## Search of crystals of space group C222 for a given band gap

optB86b-vdW calculations in VASP 6.6.1, one candidate at a time, seek a band gap of 4.627 eV (within 0.100 eV) among 10 crystals of space group C222. Geometries come from a prior relaxation with PBEsol.

The mean atomic mass of each candidate is already known:

| candidate | mean atomic mass (u) |
|---|---|
| HfTa2Si4Ge2 | 88.7 |
| Si2GeO6 | 25.0 |
| WMo2Si6 | 60.5 |
| Ge2SnO6 | 40.0 |
| Si4GeSnO12 | 27.5 |
| Cr2MoSi6 | 40.9 |
| Si2SnO6 | 30.1 |
| Sn9Pb3O16 | 69.5 |
| SnC2O6 | 26.5 |
| AuPtSn8 | 134.2 |

Among crystals of space group C222, those with a higher mean atomic mass have mostly had a smaller band gap in earlier results, and the choice of candidates follows this.

For Ge2SnO6, the first candidate, the band gap is 2.585 eV. This is too low, so a crystal with a lower mean atomic mass comes next: Si2GeO6, with 25.0 u. It gives 4.624 eV. This crystal meets the target 4.627 eV within the tolerance and ends the search after two runs.